The aim was to find which of 11 films that contain tellurium had an ionisation energy of 5.3 eV, within 0.1 eV. The ionisation energy was calculated with revPBE in SIESTA, one candidate at a time. The crystal structures had been relaxed beforehand with PBEsol. Before the search, the band gap of each candidate was known from earlier calculations. The values were these.

```
candidate        crystal structure    film  band gap (eV)
GeTe(11-20)                    R3m  12.5 Å            0.6
Pb4TeSe3(100)                 C2/m   7.1 Å            0.3
Ge2Sb2Te5(010)                  Cm   6.0 Å            0.5
Ag2Te(010)                  P2_1/c   6.6 Å            0.6
CdHgTeS(11-20)                 R3m   8.7 Å            1.4
Mg6Te5Se(10-10)              P-3m1   7.1 Å            1.1
Cd3TeSeS(11-20)               P3m1   8.7 Å            1.7
MnCdTe2(11-20)               P-3m1   4.1 Å            0.7
AgInTe2(11-20)                 R3m   8.8 Å            0.2
ZnHgTeSe(11-20)                R3m   8.6 Å            1.3
Pb5Te3Se2(010)                C2/m  12.6 Å            1.0
```

For films that contain tellurium, earlier results showed that the ionisation energy was mostly higher where the band gap was larger. The search made use of this. The search started with MnCdTe2(11-20), for which the result was 5.0 eV. The result fell short of the target, and Pb5Te3Se2(010), whose band gap was 1.0 eV, was chosen for its larger band gap. It gave 4.3 eV. Contrary to the rule of thumb, Pb5Te3Se2(010) gave a result further from the target. The band gap evidently did not decide everything, and the search continued. Since the value was below the target, the search moved to a larger band gap with Cd3TeSeS(11-20), at 1.7 eV, which gave 5.5 eV. This was too high, so a crystal with a smaller band gap came next: ZnHgTeSe(11-20), with 1.3 eV. It gave 5.3 eV. This was the crystal that had been looked for, and the search ended.